Finding the strain along [001] under uniaxial stress that gives ScNbGe2O8 (I-4) a chosen density

For ScNbGe2O8 (I-4), a density of 5.413 g/cm³ is targeted, with a tolerance of 0.004 g/cm³. The strain along [001] under uniaxial stress is varied, and each setting is calculated with MACE-MPA-0 in MACE 0.3.16. Only the settings -1, 0, +1 and +2 % are accessible in the calculations.

At 0 %, the result is 5.470 g/cm³. It is known that stretching a crystal usually lowers its density. With the current value too high, this fixes the side on which the next setting lies. The run at +1 % gave 5.440 g/cm³. Following a straight line through the two latest results, the target should lie near +1.9 %. The run is made at +2 % and yields 5.410 g/cm³. This value is within the tolerance. The search ends after three runs.